Using PBEsol in the unnamed code, we determined the uniaxial strain along z required for the pressure of Mg2Si (Fm-3m) to equal -0.3 GPa within 0.1 GPa. Runs are available at +0.6, +1.07, +2.73, +3.63 and +5.96 % and at no other settings.

The first run was performed at +3.63 % and gave -1.9 GPa. The current result was too low, and given that stretching a crystal lowers the pressure in it, the appropriate next setting was +2.73 %. This run returned -1.4 GPa. The last two results, joined by a straight line, point to about +0.75 %. A calculation at the nearest available setting, +0.6 %, gave -0.3 GPa. The result is within the tolerance, and no further runs were needed. In total the search took three runs.